We search for the strain along [0001] under uniaxial stress that brings the volume per atom of GeC (R-3m) to 12.06 Å³ within 0.02 Å³, using PET-OMAD-S in UPET 0.3.1. The available runs cover -1.2, 0, +1.2 and +2.4 % and no settings in between.

We start at +2.4 % and obtain 12.47 Å³. The current result is too high, and stretching a crystal usually gives it more volume. The search therefore tries 0 % next and obtains 12.20 Å³. From the last two runs, a linear estimate gives about −1.2 %. The closest setting is −1.2 %, and it gives 12.07 Å³. That meets the target of 12.06 Å³ within the tolerance, and the search stops.